Which of the crystals that contain calcium has the wanted maximum zone-centre phonon frequency without LO shift

This search goes through 15 crystals that contain calcium to find one with a maximum zone-centre phonon frequency without LO shift of 648.8 cm⁻¹, within 30.0 cm⁻¹. Candidates are calculated one by one with PBEsol, using VASP 6.6.1. Each candidate's volume per atom is known from earlier calculations. The values are:

| candidate | structure | volume per atom (Å³) |
|---|---|---|
| CaSi2 | P4_132 | 21.05 |
| Ca3GeO | Pm-3m | 20.45 |
| CaMg2CdSe4 | Cm | 28.64 |
| CaCu2Si2 | I4/mmm | 15.79 |
| Ca3TlN | Pm-3m | 23.25 |
| CaAu2Si2 | I4/mmm | 18.52 |
| CaBi3 | Cu3Au type | 29.69 |
| SrCa3F8 | Pm-3m | 13.98 |
| CaAuAs | P6_3mc | 21.70 |
| CaS2 | Immm | 22.59 |
| Ca2RuH6 | Fm-3m | 10.04 |
| SrCaZrTiO6 | Pmm2 | 13.08 |
| CaPbO2 | P-6m2 | 15.40 |
| Ca2AgIO6 | Fm-3m | 13.59 |
| CaHg2Sb2 | P-3m1 | 28.28 |

Earlier results for crystals that contain calcium show that those with a larger volume per atom mostly have a lower maximum zone-centre phonon frequency without LO shift. This rule guides the choice of the next candidate.

1. The first calculation is for CaAuAs and gives 223.5 cm⁻¹.
2. To raise the result, we choose a smaller volume per atom. The candidate CaPbO2 (15.40 Å³) gives 461.4 cm⁻¹.
3. Linear estimate from the last two results: volume per atom about 10.44 Å³. The nearest remaining candidate, Ca2RuH6 at 10.04 Å³, gives 1825.4 cm⁻¹.
4. From the last two results, a straight line points to a volume per atom near 14.66 Å³. SrCa3F8 is nearest among those left, with 13.98 Å³, and gives 392.8 cm⁻¹.
5. Linear estimate: a volume per atom of about 13.28 Å³. Nearest candidate left: SrCaZrTiO6, with 13.08 Å³. Result: 815.3 cm⁻¹.
6. The result is above the target. The next choice is a crystal with a larger volume per atom: Ca2AgIO6, at 13.59 Å³. It gives 631.9 cm⁻¹.

The result lies within the tolerance around the target, which makes this crystal the answer to the search.